The question now is which of 15 crystals of 5 elements has a shear modulus of 93.97 GPa, to within 1.00 GPa. I calculate the shear modulus with rigid-ion Morse in LAMMPS 22 Jul 2025, one candidate at a time. The table below lists the mean nearest-neighbour distance of every candidate, taken from earlier calculations.

| candidate | structure | mean nearest-neighbour distance (Å) |
|---|---|---|
| Ba2SrZrTi2O9 | P-3m1 | 2.159 |
| BaSrZrSnO6 | P4/mmm | 2.231 |
| Mg2Zn2Ge3SnO12 | R3 | 1.906 |
| Mg2Zn2SiSnO8 | C2/m | 1.914 |
| Ba2SrZr2SnO9 | Cmmm | 2.237 |
| Mg2Zn2GeSn3O12 | R3 | 1.976 |
| Mg4SiGeSn2O12 | R3 | 1.919 |
| Ba4ZrTiSn2O12 | I4/mmm | 2.204 |
| TiCoNiSnO6 | R3 | 1.974 |
| MgZn3Si2Ge2O12 | P1 | 1.720 |
| MgZn3Si2Sn2O12 | R3 | 1.893 |
| Ba2SrZrSn2O9 | P3m1 | 2.225 |
| TiZnNi3SiO8 | R3m | 1.809 |
| Mg3ZnSi2Sn2O12 | R3 | 1.895 |
| Ba2SrCaSn4O12 | I4/mmm | 2.201 |

Among crystals of 5 elements, a larger mean nearest-neighbour distance has mostly gone with a higher shear modulus in earlier results, so I let that steer the search.

For MgZn3Si2Sn2O12, the first candidate, I find 67.88 GPa.

That is too low, so I turn to a crystal with a larger mean nearest-neighbour distance: Ba2SrZrTi2O9, at 2.159 Å. It gives 89.68 GPa.

From a linear estimate based on the last two results, the target should lie near a mean nearest-neighbour distance of 2.211 Å. The closest remaining candidate is Ba4ZrTiSn2O12 (2.204 Å). It gives 91.86 GPa.

Too low, then. I move to BaSrZrSnO6, whose mean nearest-neighbour distance is larger at 2.231 Å, and get 97.45 GPa.

That is too high, so I turn to a crystal with a smaller mean nearest-neighbour distance: Ba2SrZrSn2O9, at 2.225 Å. It gives 94.08 GPa.

This is near enough to 93.97 GPa, and I take this crystal as the one sought.